**Setting the formation energy of Sn4Se3S5 (Cm) through the share of Sn replaced by Ge**

For Sn4Se3S5 (Cm), we look for the share of Sn replaced by Ge giving a formation energy of -0.200 eV/atom, accepting results within 0.009 eV/atom. The calculations use PBEsol in VASP. The workflow supports runs at the following settings only: 0, 25, 50, 75 and 100 %.

A first calculation at 50 % returns -0.288 eV/atom. This is too low, and one run does not show which way to go, so a second run is made at 25 %. It gives -0.338 eV/atom. A linear estimate from the last two results puts the target at roughly 94 %, so the next run is at 100 %. It gives -0.205 eV/atom. This meets the target of -0.200 eV/atom within the tolerance, which concludes the search.